Find which of 8 crystals that contain germanium has an effective hole mass within 0.1 mₑ of 0.9 mₑ. Each candidate is calculated in turn, using rSCAN in VASP 6.6.1. All structures were first relaxed using PBE. The following table lists the band gap for each candidate, taken from earlier calculations.

```
candidate	band gap (eV)
Si4GePbN8 (R3m)	1.3
Si3Ge5Sn2 (Cm)	0.3
In2Ge2O7 (C2/m)	2.3
MgGeSeS (R3m)	1.1
Ge2Bi2O7 (Fd-3m)	2.5
ZnGeN2 (Pna2_1)	2.1
Mg2GeSnO6 (R3)	3.6
Li4GeS3O (Cmc2_1)	2.2
```

Earlier results suggest that, for crystals that contain germanium, a larger band gap usually comes with a larger effective hole mass, so we choose accordingly.

1. The calculation for Mg2GeSnO6, taken first, gives 1.9 mₑ.
2. Too high. We therefore take In2Ge2O7, whose band gap is smaller (2.3 eV), and obtain 1.4 mₑ.
3. From the last two results, a straight line places the target at about 1.0 eV in band gap. We take MgGeSeS (1.1 eV) and obtain 0.7 mₑ.
4. Linearly, the target corresponds to a band gap of about 1.4 eV. Among the remaining crystals, Si4GePbN8, with 1.3 eV, is nearest. It gives 1.0 mₑ.

The result agrees with the target of 0.9 mₑ within the tolerance, so this is the crystal sought.